Searching among crystals of space group R3m for a target minimum optical phonon frequency

To find the crystal among 17 crystals of space group R3m whose minimum optical phonon frequency is 102.20 cm⁻¹, within 4.00 cm⁻¹, the candidates were calculated one by one with UPET at the PET-MAD-S 1.6 level. The bulk modulus of each candidate is already known from earlier calculations and is listed in the table below.

| candidate | bulk modulus (GPa) |
|---|---|
| CoPtSeO | 173.10 |
| GaB4N5 | 306.47 |
| VInC2 | 144.56 |
| GeBi2Te2Se2 | 35.77 |
| Be4CdS5 | 83.12 |
| MgPbAsP | 47.30 |
| InCuAg2Au | 89.23 |
| Y2PdPtBi2 | 91.12 |
| NbWC | 258.17 |
| HfWMoC2 | 244.80 |
| MgPbTeSe | 46.38 |
| TiWBC | 245.64 |
| Al2In3P5 | 69.87 |
| AlB4As5 | 108.82 |
| Ba2HF3 | 51.62 |
| ZnGeN2 | 159.33 |
| HfTi3P3C | 161.99 |

Earlier results for crystals of space group R3m show that those with a higher bulk modulus mostly also have a higher minimum optical phonon frequency, and this trend was used to guide the choice of candidates.

Starting with AlB4As5, the minimum optical phonon frequency comes out as 71.44 cm⁻¹.

Since the result is too low, I chose a crystal with a higher bulk modulus next, namely CoPtSeO (173.10 GPa), and it gives 105.28 cm⁻¹.

That is within the tolerance, which identifies this crystal as the one being searched for.